# Adjusting the share of S replaced by Se to reach a target density in CdS (zinc blende)

At which share of S replaced by Se does the density of CdS (zinc blende) reach 4.6 g/cm³? We allow a tolerance of 0.1 g/cm³ and find the answer with SevenNet-0 calculations in SevenNet 0.13.0. Only the following settings are open to us for calculations: 0, 25, 50, 75 and 100 %. Any answer must come from one of these.

We begin at 25 %. This first run gives 4.8 g/cm³. The value is above the target. With only one result, we do not yet know which direction lowers it, so we try 0 % next and get 4.6 g/cm³. Because this is within the tolerance, the search is finished after two runs.